Finding the biaxial strain in the (100) plane that gives BaMn2Bi2 (I4/mmm) the right mean nearest-neighbour distance

The aim here is to find the biaxial strain in the (100) plane at which the mean nearest-neighbour distance of BaMn2Bi2 (I4/mmm) reaches 2.9325 Å, within 0.0020 Å. Calculations with PBEsol in the unnamed code provide the answer. Runs are available at 0, +1.2, +2.4 and +3.6 % and at no other settings.

At +2.4 %, the opening run comes out at 2.9468 Å.

It is known that stretching a crystal usually moves its atoms apart. Since the value found so far is too high, the search shifts accordingly to 0 %, where the result is 2.9259 Å.

On a linear estimate, the target lies at about +0.8 %. The nearest setting that can be used is +1.2 %, and it gives 2.9364 Å.

The search closes without a match. The target of 2.9325 Å lies between the results for 0 % and +1.2 %, two adjacent settings, but both miss by more than the tolerance allows. Of the pair, +1.2 % comes nearest with 2.9364 Å. Interpolating linearly between them puts the target at about +0.8 %.